**Search over biaxial strain in the (010) plane for a chosen density of Zn3HgSe4 (Pm)**

The aim is to find the biaxial strain in the (010) plane that brings the density of Zn3HgSe4 (Pm) to 6.147 g/cm³, with a tolerance of 0.004 g/cm³. Runs were done with MACE-MPA-0+D3(BJ) in MACE 0.3.16. Calculations can be carried out at -1.5, -1, -0.5 and 0 % only.

Starting at 0 %, the result is 6.064 g/cm³. The value so far is too low. Since stretching a crystal usually lowers its density, the next run uses -1 %, which gives 6.121 g/cm³. From a straight line through the two most recent results, the target should be met near -1.46 %. The run was made at -1.5 %, the nearest possible setting, giving 6.149 g/cm³. The target of 6.147 g/cm³ is thus met within tolerance, and the search stops here.